### The share of Cd replaced by Sr that gives CdF2 (fluorite) a chosen lattice parameter a

At which share of Cd replaced by Sr does CdF2 (fluorite) have a lattice parameter a of 5.710 Å, to within 0.020 Å? We address this with PBEsol calculations in VASP 6.6.1. Runs were possible only at the settings 0, 25, 50, 75 and 100 %.

We begin at 50 %. The result is 5.583 Å.

The result is below the target. With only one point, the direction is unknown. A run at 100 % gives 5.767 Å.

The last two runs suggest, on a straight line, a setting of about 85 %. The closest available choice is 75 %, which gives 5.675 Å.

Neither 75 % nor 100 % gives a result within the tolerance. Their results lie on opposite sides of the target of 5.710 Å. The closest value is 5.675 Å, from 75 %. Linear interpolation between them gives approximately 85 %.